**Identifying a crystal with a target minimum direct gap among crystals that contain germanium**

We sought, among 16 crystals that contain germanium, a crystal with a minimum direct gap of 7.0 eV to within 0.2 eV. Candidates were calculated one after another with G0W0@PBE using VASP. These calculations were performed on structures relaxed earlier with LDA.

The mean atomic mass of each candidate is already known and is listed below.

```
candidate     structure  mean atomic mass (u)
SiGeSn2O8          C2/m                  38.8
ZrGeO4            I-4m2                  38.0
GeO2           I4_1/amd                  34.9
GeTe                R3m                 100.1
Ge3SnO8            C2/m                  38.7
MgGeN2              R3m                  31.2
GeO2             P3_221                  34.9
HfPtGe     half-Heusler                 148.7
Si3Ge4Sn          P-43m                  61.7
SiGe               Pmm2                  50.4
Si3GeO8            C2/m                  23.7
Mg2SiGeO6            R3                  24.5
HfGeO4            I-4m2                  52.5
GeS2              I-42d                  45.6
ZrPtGe     half-Heusler                 119.6
TiSi3Ge4          P-43m                  52.8
```

Earlier results for crystals that contain germanium show that those with a higher mean atomic mass mostly have a smaller minimum direct gap. This trend was used to guide the choice among the candidates.

The search started with Si3Ge4Sn, whose minimum direct gap comes out as 0.7 eV. The value lies below the target. The next candidate, Si3GeO8, has a lower mean atomic mass of 23.7 u and gives 6.9 eV. With the tolerance met, this crystal is identified as the one sought.